This brief looks for the biaxial strain in the (11-20) plane at which Li7NbO6 (R3) has a density of 3.11 g/cm³, to within 0.01 g/cm³. The calculations use PBEsol and are run with VASP 6.6.1. For reference, the available settings are -1, 0, +1 and +2 %, and no others.

We begin at 0 %, which gives 3.08 g/cm³. A value that is too low calls for a change of setting, and stretching a crystal usually lowers its density. The next choice is -1 %, with a result of 3.11 g/cm³. With this, the target of 3.11 g/cm³ is reached within the tolerance, and no further runs are needed.